### Finding the biaxial strain in its plane that gives ZrSnS4 (single layer) a chosen mean nearest-neighbour distance

Goal: a mean nearest-neighbour distance of 2.5305 Å for ZrSnS4 (single layer), within 0.0006 Å, by choosing the biaxial strain in its plane. Method: LDA, run in CP2K. Runs are available only at -0.5, 0, +0.5 and +1 %.

The first run, at -0.5 %, gives 2.5230 Å.

At this point the value is too low. A known fact helps here: stretching a crystal usually moves its atoms apart. It points the search toward 0 %. The value for 0 % is 2.5268 Å.

The last two runs define a straight line. That line hits the target at roughly +0.49 %. The run at +0.5 %, the nearest setting, gives 2.5307 Å.

That result is close enough to the target of 2.5305 Å. The search stops here.

Below, each run appears once, in the order in which it was made.

| strain (%) | mean nearest-neighbour distance (Å) |
|---|---|
| -0.5 | 2.5230 |
| 0 | 2.5268 |
| 0.5 | 2.5307 |